### Selenium-doped crystals selected by their substitution energy

We ask which of 9 selenium-doped crystals has a substitution energy of 2.482 eV, within 0.200 eV. The substitution energy is calculated with MACE-MPA-0 in MACE 0.3.16, one candidate at a time.

Each candidate's distance to the site's neighbours is known from earlier calculations. These values are shown below.

<table>
<tr><th>candidate</th><th>crystal structure</th><th>defect</th><th>mean distance to neighbours (Å)</th></tr>
<tr><td>LiBr</td><td>I4/mmm</td><td>Se-doped, +2% biaxial strain in the (001) plane, cell of 32 atoms</td><td>2.562</td></tr>
<tr><td>Sr2H3I</td><td>P-3m1</td><td>Se-doped, cell of 24 atoms</td><td>3.705</td></tr>
<tr><td>Ge3N4</td><td>I-43d</td><td>Se-doped, cell of 28 atoms</td><td>2.363</td></tr>
<tr><td>Nb2W2MoS10</td><td>–</td><td>Se-doped, sheet, cell of 30 atoms</td><td>2.575</td></tr>
<tr><td>Si3Bi2O9</td><td>P6_3/m</td><td>Se-doped, cell of 28 atoms</td><td>2.275</td></tr>
<tr><td>LiCl</td><td>wurtzite</td><td>Se-doped, cell of 36 atoms</td><td>2.482</td></tr>
<tr><td>La2CuO4</td><td>I4/mmm</td><td>Se-doped, cell of 35 atoms</td><td>2.758</td></tr>
<tr><td>RbSn2AsBr2</td><td>P-6m2</td><td>Se-doped, cell of 24 atoms</td><td>3.271</td></tr>
<tr><td>Zr3O</td><td>R-3c</td><td>Se-doped, cell of 32 atoms</td><td>2.552</td></tr>
</table>

Earlier results for selenium-doped crystals show that those with a larger distance to the site's neighbours mostly have a lower substitution energy. This trend guides the choice among the candidates.

Starting with Se-doped LiCl, we obtain a substitution energy of 3.254 eV. As the value is too high, the next candidate should have a larger distance to the site's neighbours. For Se-doped Nb2W2MoS10, with 2.575 Å, the calculation gives 0.319 eV. Fitting a straight line to the last two results places the target at a distance to the site's neighbours of about 2.506 Å. Among those left, Se-doped Zr3O with 2.552 Å comes closest, and the calculation returns 4.643 eV. Being above the target, this result leads us to Se-doped LiBr, which has a larger distance to the site's neighbours of 2.562 Å. The calculation returns 2.346 eV. Since this result falls within the tolerance, this is the crystal that was sought, found after four runs.